Here it is shown how one of 8 crystals that contain cadmium can be found with a volume per atom within 0.70 Å³ of 30.02 Å³. Each calculation is made with PBE in VASP and covers a single candidate.

For all candidates, the mean atomic mass is known in advance. It is given in the table below.

| candidate | structure | mean atomic mass (u) |
|---|---|---|
| Cd3AgS4 | Pm-3m | 72 |
| Be3CdS2 | P4/mmm | 34 |
| Zn2CdTe3 | R-3m | 104 |
| Cd4Te | Im-3m | 115 |
| Mg3Cd2Te5 | R3m | 94 |
| InCdS2 | P-3m1 | 73 |
| Cd3HgTe4 | P4/mmm | 131 |
| Be2Cd2O | P4/mmm | 52 |

In earlier results for crystals that contain cadmium, crystals with a higher mean atomic mass mostly showed a larger volume per atom. Candidates are therefore picked with this trend in mind. The calculation is first made for Mg3Cd2Te5, giving 35.19 Å³. The result lies above the target. For this reason Cd3AgS4 is taken next, as its mean atomic mass is lower (72 u). A value of 20.29 Å³ is obtained. A higher mean atomic mass should bring the value up, so InCdS2 is chosen, with 73 u. Its result is 22.08 Å³. The search ends without a match. From the results obtained so far and the rule used to guide the search, the wanted crystal is expected to have a mean atomic mass between 73 u and 94 u, but none of the untried candidates falls in that range. The closest result, 35.19 Å³, was obtained for Mg3Cd2Te5.